### Strain along [0001] under uniaxial stress and the density of TiSnSe4 (P3m1)

At which strain along [0001] under uniaxial stress does the density of TiSnSe4 (P3m1) reach 5.441 g/cm³, within 0.007 g/cm³? Calculations with PET-MAD-S 1.6+D3(BJ) in UPET answer this. We can compute results at 0, +0.75, +1.5 and +2.25 %, and at no other setting.

The first run, at 0 %, gives 5.495 g/cm³. A value that is too high calls for a change of setting. Since stretching a crystal usually lowers its density, the change went toward +1.5 %. This gave 5.428 g/cm³. The target falls between the values at 0 % and +1.5 %. A run at +0.75 %, in between, gives 5.464 g/cm³. The search stops here with no match. The results for +0.75 % and +1.5 % enclose the target of 5.441 g/cm³, but neither is close enough. Of the two, +1.5 % is closer, with 5.428 g/cm³. A linear estimate puts the target at about +1.23 %.